# Searching crystals of space group P4mm for a chosen formation energy

The target is a formation energy of −1.85 eV/atom, within 0.08 eV/atom, and the candidates are 12 crystals of space group P4mm. Calculations with PBEsol in GPAW 26.7.0 are run for one of them at a time. From earlier calculations we already know the mean nearest-neighbour distance of every candidate. They are collected here.

\begin{tabular}{lr}
\hline
candidate & mean nearest-neighbour distance (Å) \\
\hline
CaGa2Si2 & 2.6367 \\
Fe2Co3Ni3 & 2.4625 \\
ScTaZnPt & 2.7705 \\
WSeO6 & 1.7179 \\
CeYCu4Si2Ge2 & 2.5106 \\
CaIn2Si2 & 2.7743 \\
Ba3ZrTi2O9 & 2.1509 \\
NiAgIr2 & 2.6093 \\
Ti2CuAg & 2.6619 \\
CaTl2Si2 & 2.8271 \\
LiZnAl & 2.7393 \\
Mg2ZnGeO4 & 2.0804 \\
\hline
\end{tabular}

For crystals of space group P4mm, earlier results suggest that where the mean nearest-neighbour distance is larger, the formation energy is mostly higher as well. That points us toward the next candidate.

First we calculate NiAgIr2 and obtain 0.16 eV/atom.

Since the value is too high, we pick a candidate with a smaller mean nearest-neighbour distance. That is Mg2ZnGeO4, at 2.0804 Å, which yields −1.87 eV/atom.

The search is complete after two runs, since this crystal meets the requirement.